This search looks for the biaxial strain in the (001) plane at which the minimum direct gap of HfSn3O8 (P2/m) equals 1.688 eV, to within 0.020 eV. All runs are done with PBEsol in VASP. The search is limited to the settings -1.2, 0, +1.2 and +2.4 %, since runs are possible there and nowhere else.

The first setting is 0 %, and it gives 1.559 eV. The result is too low, but a single run does not show the direction. The next run, at +1.2 %, gives 1.463 eV.

A straight line through the last two points crosses the target at about -1.6 %. Of the available settings, -1.2 % is nearest. It gives 1.676 eV. That meets the target within the tolerance, so the search finishes with three runs.

All runs are collected here in the order they were carried out.

\begin{tabular}{lr}
\hline
strain (\%) & minimum direct gap (eV) \\
\hline
0 & 1.559 \\
1.2 & 1.463 \\
-1.2 & 1.676 \\
\hline
\end{tabular}